The volume per atom of GaAuTe2 (P3m1) depends on the biaxial strain in the (0001) plane. The aim is a value of 30.8 Å³, within 0.1 Å³. The runs use PET-MAD-S 1.6 in UPET 0.3.1. Calculations are available only at -2, -1, 0, +1 and +2 %.

At -1 %, the first run gives 30.5 Å³. A result that is too low calls for a change of setting. The change is chosen because stretching a crystal usually gives it more volume. 0 % is taken next. It yields 30.9 Å³. This value is close enough to the target. The search is complete.